**Search over pressure for a chosen lattice parameter a of SiSn (I-4m2)**

Target: a lattice parameter a of 5.29 Å for SiSn (I-4m2), within 0.01 Å. Calculations with PBEsol in GPAW 26.7.0 search over pressure. The search is limited to runs at 0, 2, 4 and 6 GPa.

The search starts at 6 GPa and gets 5.18 Å.

Because pressure usually shortens the lattice parameters, a value that is too low points to 2 GPa. That setting gives 5.25 Å.

The last two runs, joined by a straight line, point to about -0.3 GPa. 0 GPa is the closest available and gives 5.29 Å.

That meets the target of 5.29 Å within tolerance. The search stops here, after three runs.